The aim is to find the thickness of a film with (110) faces at which Mg3BN3 (P4/mmm) has a band gap of 0.59 eV, within 0.01 eV. Each run is an LDA calculation in VASP. Relaxation of the structures was done earlier, using HSE06. Only 4.4, 6.5, 8.7 and 10.9 Å are possible as settings for the runs.

At 4.4 Å, the first value is 0.99 eV. An end setting was tried first, and the value it gave lies above the target. The remaining candidates are therefore all on one side. 8.7 Å is next and yields 0.59 eV. This is within the tolerance, and the search ends after two runs.